Finding the biaxial strain in the (0001) plane at which BN (P-6m2) reaches a target strain normal to the plane

For BN (P-6m2), the aim is to find the biaxial strain in the (0001) plane at which the strain normal to the plane comes to 0.043 %, within 0.005 %, using rev-vdW-DF2 calculations in VASP. Only the settings -1.6, -0.8, +0.8 and +1.6 % were available for the runs.

At -0.8 %, the first run yields -0.040 %. This is too low, and a single run does not show which way to go, so a second run is made at +1.6 %. It gives 0.054 %.

The results at -0.8 % and +1.6 % lie on either side of the target. A run at +0.8 %, between them, yields 0.041 %. This is within the tolerance, so the search ends here. An interpolation between the runs puts exactly 0.043 % at about +0.923 %.